### A crystal with a chosen effective electron mass among crystals that contain silicon

Finding which of the 11 crystals that contain silicon has an effective electron mass of 0.45 mₑ, within 0.01 mₑ, meant calculating the candidates one after the other, which I did with LDA in GPAW. Earlier calculations give the band gap for every candidate, and I have collected these in the following table.

| candidate | band gap (eV) |
|---|---|
| MgCu2SiS4 (I-42m) | 1.74 |
| SiGeO4 (Cmmm) | 3.21 |
| Si2CO6 (C222) | 5.79 |
| YTaSi2O8 (I-4m2) | 3.53 |
| SiSnC2 (P3m1) | 0.98 |
| ZnCu2SiS4 (I-42m) | 1.32 |
| ZrHfIn4Si2O14 (Cm) | 2.87 |
| Ba2HfSi2O8 (P4bm) | 4.32 |
| Si2N2O (Cmc2_1) | 4.99 |
| SiGeSnN4 (P2_1/m) | 1.88 |
| Ba2Si2SnO8 (P4bm) | 2.98 |

The choice was guided by earlier results for crystals that contain silicon, where those with a larger band gap mostly also have a larger effective electron mass.

For MgCu2SiS4, the first one I calculated, the result was 0.24 mₑ.

This was too low, which called for a larger band gap. I chose ZrHfIn4Si2O14 at 2.87 eV, and the result was 0.43 mₑ.

A linear estimate from the last two results gives a band gap of roughly 2.99 eV, so I took Ba2Si2SnO8, the nearest of those left at 2.98 eV, and got 0.44 mₑ.

That matches 0.45 mₑ, so this crystal is the one the search was after.